Using PBEsol in VASP, we look for the biaxial strain in the (001) plane that brings the volume per atom of FeSiGe (Fmmm) to 13.43 Å³, within 0.04 Å³. Here the calculation accepts only a few settings, namely -1.5, 0, +1.5 and +3 %.

We start with 0 % and obtain 12.88 Å³. The value so far is too low. Since stretching a crystal usually gives it more volume, we move to +1.5 %, which gives 13.16 Å³. We fit a straight line to the last two runs and read off about +2.9 %. The run at +3 %, nearest to that, gives 13.44 Å³. The result matches 13.43 Å³ within the tolerance, which ends the search.